For Ga2In3As2P3 (R3m), the maximum zone-centre phonon frequency without LO shift depends on pressure. The aim is a value of 339.92 cm⁻¹, within 1.00 cm⁻¹. The calculations are done with PBEsol in the unnamed code. The settings at which a calculation may be performed are restricted to 0, 1, 2, 3 and 4 GPa.

The first result is 351.71 cm⁻¹. It comes from the run at 3 GPa. Too high so far. One point cannot show the trend. The next run is at 2 GPa, and it gives 346.03 cm⁻¹. A straight line through the last two runs reaches the target at about 0.9 GPa. The nearest available setting is 1 GPa. It gives 340.12 cm⁻¹. The value is close enough to the target. No further runs are needed.